## Search across films that contain silicon for a given minimum direct gap

Target: a minimum direct gap of 0.748 eV, within 0.100 eV, among 16 films that contain silicon. Candidates are calculated sequentially with r2SCAN in VASP. For reference, the table below lists the mean nearest-neighbour distance of every candidate, taken from earlier calculations.

```
candidate       crystal structure    film  mean nearest-neighbour distance (Å)
AlSiP3(001)                  Pnma   9.1 Å                                 2.24
Si3Ge2C(11-20)               P3m1   3.6 Å                                 2.07
CaLi2SiO4(100)              I-42m   5.0 Å                                 1.77
SnSiO4(100)               P-42_1m   9.1 Å                                 1.75
MgSiO3(0001)                  R-3   4.6 Å                                 1.80
ZnSiO3(11-20)                 R3m   7.8 Å                                 1.74
ZrSiC2(10-10)              P6_3mc  14.2 Å                                 1.94
TiSiC2(11-20)                P3m1   6.5 Å                                 1.86
HfSi2C3(110)               Cmc2_1  14.9 Å                                 1.90
Li2SiO3(110)               Cmc2_1  14.0 Å                                 1.70
GaSiO3(10-10)               P-31m   8.1 Å                                 1.73
Mg2Si(311)           antifluorite  11.4 Å                                 2.59
Si2GeSnC2(010)                 Cm   3.4 Å                                 1.92
TiSi3C4(11-20)               P3m1   7.8 Å                                 1.85
NbSi2BiO8(100)              I-4m2  10.2 Å                                 1.72
BaMgSi(100)                P4/nmm   4.6 Å                                 2.84
```

The search draws on a trend seen in earlier results for films that contain silicon, where a larger mean nearest-neighbour distance mostly comes with a smaller minimum direct gap.

The first candidate is Mg2Si(311), with a calculated minimum direct gap of 0.198 eV. The last result is short of the target, so the search moves to AlSiP3(001), which has a smaller mean nearest-neighbour distance (2.24 Å). It returns 0.755 eV. The search stops at AlSiP3(001), which gives 0.755 eV and so meets the target of 0.748 eV after two runs.